Among 13 crystals that contain aluminium, a crystal is sought whose Young's modulus equals 111 GPa, within 10 GPa. Each candidate is calculated in turn with PET-OMAD-S in UPET 0.3.1. Each candidate's formation energy, from earlier calculations, appears in the table below.

```
candidate     structure  formation energy (eV/atom)
Al4CuIr            R-3m                      −0.400
SrAl2Bi2       P6_3/mmc                      −0.256
Al2Pd3           I4/mmm                      −0.846
Al2Ag2SeS3           C2                      −0.710
Al2Ga2PN3            Pm                      −0.709
Al5AsP4            Imm2                      −0.539
Al2AsP               Cm                      −0.498
GaAlN2             R-3m                      −0.767
Al3Ga3Sb5P           Cm                      −0.146
Sc4Al2GaInN8       P2/m                      −1.272
ScAlN2             P3m1                      −1.546
AlGa3Sb2As2        Pmm2                      −0.206
Al2InPt           P-3m1                      −0.427
```

Among crystals that contain aluminium, a higher formation energy has mostly gone with a lower Young's modulus in earlier results. The choice of candidate follows this.

As a starting point, GaAlN2 is calculated, giving a Young's modulus of 396 GPa.

Because the last result is too high, AlGa3Sb2As2 is chosen next for its higher formation energy, −0.206 eV/atom. It yields 81 GPa.

According to a linear estimate from the last two results, the target corresponds to a formation energy of about −0.259 eV/atom. The nearest remaining candidate is SrAl2Bi2, at −0.256 eV/atom, which yields 58 GPa.

Contrary to the rule of thumb, SrAl2Bi2 gives a value further from the target, which shows that the formation energy is not the only factor. Further candidates are calculated. Because the last result is too low, Al2InPt is chosen next for its lower formation energy, −0.427 eV/atom. It yields 74 GPa.

Because the last result is too low, Al5AsP4 is chosen next for its lower formation energy, −0.539 eV/atom. It yields 105 GPa.

In total five runs were needed to find the crystal that was looked for.